The aim is to find, among 12 crystals that contain tin, a crystal with a density of 5.3 g/cm³, allowing 0.1 g/cm³. Calculations with GFN1-xTB in tblite are done for one candidate after another. For every candidate, the mean atomic mass is known in advance and is given in the following table.

| candidate | structure | mean atomic mass (u) |
|---|---|---|
| SiGe3Sn2 | Imm2 | 81 |
| Si4Ge5Sn | I-4 | 59 |
| SiGe2Sn | C2/m | 73 |
| Si7Ge3Sn4 | R3m | 64 |
| SiGe4Sn2Pb | Pm | 95 |
| Si5Ge2Sn | R3m | 51 |
| Si7SnC4 | P3m1 | 30 |
| Si3Ge5Sn4 | Cm | 77 |
| GeSn | Pm | 96 |
| Ge3Sn | P-6m2 | 84 |
| Si3Ge4Sn2C | Cm | 62 |
| Si3Sn | Cmcm | 51 |

The choice of candidates is guided by earlier results for crystals that contain tin, in which a higher mean atomic mass usually came with a higher density.

A first calculation on Si7Ge3Sn4 yields 4.2 g/cm³. That falls short of the target, which points to a higher mean atomic mass. The next candidate is SiGe4Sn2Pb (95 u), and it yields 5.7 g/cm³. A straight line through the last two results puts the target at a mean atomic mass of about 87 u. Among the remaining candidates, Ge3Sn comes nearest, at 84 u, and it gives 5.3 g/cm³. This crystal is therefore the one being looked for, and the search stops.